**Screening crystals with the zinc-blende structure for a target Fermi velocity**

I looked for a Fermi velocity of 9.76 ×10⁵ m/s, within 0.20 ×10⁵ m/s, among 10 crystals with the zinc-blende structure. Each candidate was calculated in turn, using r2SCAN in GPAW 26.7.0. I didn't relax the structures with the method used here. They had been relaxed with PBEsol beforehand.

The mean atomic mass is already known for every candidate. Here it is:

| candidate | mean atomic mass (u) |
|---|---|
| FeN | 35 |
| NaS | 28 |
| WP | 107 |
| TaC | 96 |
| PtGe | 134 |
| MoC | 54 |
| NiO | 37 |
| NbN | 53 |
| ZrAs | 83 |
| NiSb | 90 |

Earlier results for crystals with the zinc-blende structure show that those with a higher mean atomic mass mostly have a higher Fermi velocity. I used that to pick the next candidate.

TaC came first, with a result of 7.64 ×10⁵ m/s. That falls short. A crystal with a higher mean atomic mass should help, so I ran PtGe, whose mean atomic mass is 134 u. It gave 9.88 ×10⁵ m/s. This one fits, so I stopped here.